**Dependence of the volume per atom of Si2SnO6 (C222) on strain along [010] under uniaxial stress**

Calculations with rigid-ion Morse in LAMMPS locate the strain along [010] under uniaxial stress that brings the volume per atom of Si2SnO6 (C222) to 16.884 Å³, within 0.006 Å³. Results are available solely for 0, +1, +2 and +3 %.

A first calculation at 0 % yields 16.809 Å³.
The result is too low, and because stretching a crystal usually gives it more volume, the correction points toward +2 %. The run there gives 16.887 Å³.
This meets the target within the tolerance and concludes the search.
The exact target of 16.884 Å³ corresponds, by interpolation, to about +1.92 %.